We screened 13 crystals of space group R-3m for a density of 5.669 g/cm³, within 0.300 g/cm³, by calculating one candidate at a time with WC in GPAW 26.7.0.

The previously known mean atomic mass of the candidates is tabulated below.

\begin{tabular}{lr}
\hline
candidate & mean atomic mass (u) \\
\hline
TaNb & 136.9 \\
Sb & 121.8 \\
NaCoO2 & 28.5 \\
MgS2 & 29.5 \\
AlCu & 45.3 \\
ScAlN2 & 25.0 \\
NaN3 & 16.3 \\
BaTiF6 & 37.4 \\
Li4NCl & 12.9 \\
GaAlN2 & 31.2 \\
CrFe3 & 54.9 \\
NaGaSe2 & 62.7 \\
NbMo & 94.4 \\
\hline
\end{tabular}

Earlier results for crystals of space group R-3m showed that those with a higher mean atomic mass mostly had a higher density. This trend guided the choice of candidates. We began with TaNb, which gave 12.542 g/cm³. To lower the result, we selected AlCu, whose mean atomic mass of 45.3 u was lower, and obtained 5.597 g/cm³. The search among crystals ended here, as this candidate matched the target within the tolerance.